At what strain along [0001] under uniaxial stress does TaNb2AlCo8 (R3m) have a volume per atom of 11.94 Å³, to within 0.01 Å³? I find out with calculations in VASP 6.6.1, using PBEsol. For this question I am restricted to runs at -0.5, 0, +0.5 and +1 %.

I start at 0 % and obtain 11.97 Å³. So far the result is too high. It is known that stretching a crystal usually gives it more volume. This points me to -0.5 %, and that run gives 11.94 Å³. This meets the target of 11.94 Å³ within the tolerance, so no further run is needed.